## Target lattice parameter c for V4Zn5 (I4/mmm): search over share of Zn replaced by In

For V4Zn5 (I4/mmm), the share of Zn replaced by In giving a lattice parameter c of 3.260 Å within 0.005 Å is located by calculations with PBEsol in Quantum ESPRESSO 7.5. Calculations are available only at the following settings: 0, 6.67, 10 and 20 %.

Starting at 10 %, the calculation returns 3.194 Å.
Being too low, and with the direction not yet known from one run, the result calls for a second run at 0 %. This gives 3.159 Å.
The last step went in the wrong direction, so the next run is at 20 %, on the other side. It gives 3.258 Å.
With 3.258 Å at 20 %, the target of 3.260 Å is met. In total, three runs were made.